This search concerns ZrCdBr2O2 (P4mm). We want its mean nearest-neighbour distance to come to 2.4154 Å, within 0.0010 Å, by choosing the pressure. Each setting is calculated with r2SCAN+rVV10 in the unnamed code. Only a fixed set of settings is available. These are 0, 1, 2 and 4 GPa.

We start at 0 GPa. The result is 2.4278 Å. The last result was too high. The next step follows from the fact that pressure usually brings the atoms closer together. We therefore try 1 GPa. The run gives 2.4211 Å. Draw a straight line through the last two results. It meets the target near 1.9 GPa. The closest setting we can use is 2 GPa, which gives 2.4149 Å. This value is close enough to the target. No further runs are needed.